Target transverse speed of sound for CdHg3Te3S (Pmm2) through adjustment of the share of Hg replaced by Mg

Using PBE in VASP, we look for the share of Hg replaced by Mg at which the transverse speed of sound of CdHg3Te3S (Pmm2) equals 1.668 km/s to within 0.030 km/s. The choice is limited to 0, 33.3, 66.7 and 100 %. Runs at other settings are not possible.

Our starting point is 100 %, which gives 1.895 km/s. Because the first run already sat at the end of the range and came out too high, every remaining setting lies on one side of it. We therefore continued with 33.3 % and obtained 1.486 km/s.

A straight line through the last two runs reaches the target at about 63 %. The nearest available setting is 66.7 %, which gives 1.658 km/s. This meets the target of 1.668 km/s within the tolerance, so no further runs are needed.